Here we look for a crystal with a formation energy of -0.8494 eV/atom, within 0.0500 eV/atom, among 16 crystals that contain aluminium. One candidate at a time is calculated with LDA using GPAW 26.7.0.

Before we start, let's look at the mean nearest-neighbour distance of each candidate, as found in earlier calculations.

```
candidate          mean nearest-neighbour distance (Å)
Al5Mo (R-3c)                                    2.6891
AlCu9PtIr (Imm2)                                2.5137
Al3Ga2In3As8 (Pm)                               2.4696
Ti2AlGa (Pmm2)                                  2.7478
Al2SeS (P6_3mc)                                 2.3652
LiAlS2 (R-3m)                                   2.4406
Al3InSb4 (P-43m)                                2.6616
Al2NiCu (Heusler)                               2.4893
GaAlP2 (P-4m2)                                  2.3518
CsYAl8 (C2/m)                                   2.7343
Ti4AlGeC2 (P-6m2)                               2.2531
Al4CoPt (P4/mmm)                                2.4562
AlBPN (P-6m2)                                   1.8141
AlGaIn2S6 (P-6m2)                               2.4133
Al3NiIrRu (P4mm)                                2.5114
Al2Si2O7 (Fd-3m)                                1.7978
```

Among crystals that contain aluminium, those with a larger mean nearest-neighbour distance have mostly shown a higher formation energy in earlier results. That rule guides the choice here. We begin with GaAlP2. Its calculated formation energy is -0.4971 eV/atom. The value lies above the target. A crystal with a smaller mean nearest-neighbour distance is therefore next: Ti4AlGeC2, whose mean nearest-neighbour distance is 2.2531 Å. It gives -0.8417 eV/atom. This is the crystal we were looking for, so the search is finished.